The goal is the pressure that brings the density of Al4GaAsP4 (R3m) to 3.19 g/cm³, with a tolerance of 0.01 g/cm³. The runs use LDA in CP2K. The available runs cover 0, 2, 4, 6 and 8 GPa and no other settings.

A first run at 0 GPa returns 3.07 g/cm³.

The value so far is too low. Since pressure raises the density, the search moves to 4 GPa, which gives 3.20 g/cm³.

This lies within the tolerance of the target, so the search ends here.

Interpolated between the runs, exactly 3.19 g/cm³ lies at roughly 3.69 GPa.